**Lattice parameter c of Ca4BiSbO (I4mm) against share of Bi replaced by P, aiming for a target value**

Runs with PBEsol in VASP 6.6.1 are used to pin down the share of Bi replaced by P at which the lattice parameter c of Ca4BiSbO (I4mm) equals 16.363 Å, to within 0.020 Å. We can run at 0, 33.3, 66.7 and 100 % and at no other settings.

The first run, at 100 %, gives 15.895 Å.

Value too low on the first run, at the limit of the range. With only one side left to try, 66.7 % is the obvious next step. It returns 16.004 Å.

The last step went the right way but not far enough, so the next run is at 33.3 %, further on. It gives 16.121 Å.

The change was in the right direction but too small, so 0 %, further along, is tried next. It gives 16.368 Å.

Inside the tolerance, so no further runs are needed. Four runs in all.